Finding a target surface energy among films that contain magnesium

Our goal is a surface energy of 0.209 J/m², within 0.050 J/m², and the candidates are 11 films that contain magnesium. Each is calculated separately with PBEsol using VASP.

Before the search begins, it helps to recall the mean nearest-neighbour distance of each candidate, which earlier calculations have already provided. These values are given in the following table.

```
candidate        crystal structure    film  mean nearest-neighbour distance (Å)
MgZnCdO3(100)               P2_1/m   5.5 Å                                2.011
MgZn3CdSe5(100)               Imm2   6.1 Å                                2.449
Mg3P2(11-20)                 P-3m1   6.2 Å                                2.551
MgPbS2(010)                   Pmmn  17.1 Å                                2.620
MgCdS2(110)                 P4/mmm  13.3 Å                                2.606
Mg3Zn2O5(100)                 C2/m  13.0 Å                                2.016
MgSiO3(001)                   C2/m  22.1 Å                                1.701
Ba2MgSO6(110)                Fm-3m   5.5 Å                                1.916
MgZn2O3(100)                    C2   9.7 Å                                1.927
MgS2(11-20)                   R-3m   7.9 Å                                2.229
Mg3NiC4(010)                  Immm  10.8 Å                                1.769
```

In earlier results for films that contain magnesium, a larger mean nearest-neighbour distance has mostly been accompanied by a lower surface energy. We use this trend to decide which of the candidates to examine. The search begins with Mg3NiC4(010), which yields 1.280 J/m². Being above the target, the result points toward a larger mean nearest-neighbour distance, so we calculate MgS2(11-20) (2.229 Å) and find 0.634 J/m². If the last two results are joined by a straight line, the target falls at a mean nearest-neighbour distance of about 2.532 Å. The nearest candidate still available is Mg3P2(11-20), at 2.551 Å, with a result of 0.994 J/m². The result for Mg3P2(11-20) moved away from the target, against the rule of thumb, so the mean nearest-neighbour distance is clearly not all that counts. The search continues nonetheless. Since the value lies above the target, we turn to a crystal with a larger mean nearest-neighbour distance, namely MgPbS2(010) with 2.620 Å, and obtain 0.186 J/m². This crystal is therefore the one the search was looking for.